Worked solution: matching the ionisation energy of MgCl2 (CdI2 type) by choice of number of layers

I search for the number of layers at which the ionisation energy of MgCl2 (CdI2 type) comes to 8.54 eV, accepting a deviation of 0.01 eV. Each run is an LDA calculation in GPAW 26.7.0 with local orbitals. The structures used here had already been relaxed with rev-vdW-DF2. The settings available to me are 1, 2, 3 and 4 layers, and nothing in between.

I start at 1 layer, which gives 8.72 eV. Starting from the extreme setting gave a value that is too high, so I move inward to 2 layers. The result is 8.62 eV. That moved toward the target but fell short. I continue to 3 layers and get 8.54 eV. The result lies within the tolerance, and I end the search.